One candidate at a time, PBE calculations in VASP 6.6.1 give the density of 12 crystals that contain titanium, until one reaches 7.0 g/cm³ within 0.3 g/cm³.

The mean atomic mass of each candidate is already known:

```
candidate         structure  mean atomic mass (u)
TiNbV2O8               Cmm2                 30.89
Zr2HfTiO8              Cmmm                 44.73
TiZn2Pt             Heusler                 93.43
TiNbVCo9               P4mm                 60.18
La2YTi3O9             P-3m1                 43.62
HfTi2NbO8             P-4m2                 41.26
Rb2TiCl6              Fm-3m                 47.94
TiCdSb2                P3m1                100.95
TiNb3Ru4             P4/mmm                 91.36
CdTiO3     cubic perovskite                 41.65
TiAl3                I4/mmm                 32.20
TiCrC2                 R-3m                 30.97
```

Among crystals that contain titanium, a higher mean atomic mass has mostly gone with a higher density in earlier results. The search uses this as a guide. First, Rb2TiCl6 is calculated: 2.7 g/cm³. Too low, so we move to a higher mean atomic mass: TiZn2Pt, with 93.43 u, gives 10.5 g/cm³. To lower the result, TiNbVCo9 is chosen for its lower mean atomic mass of 60.18 u. It gives 8.8 g/cm³. The search closes without a hit. Its rule and the data so far call for a mean atomic mass in the range 47.94 u to 60.18 u to reach 7.0 g/cm³. No untried candidate lies in that range. The best result, from three runs, was 8.8 g/cm³ for TiNbVCo9.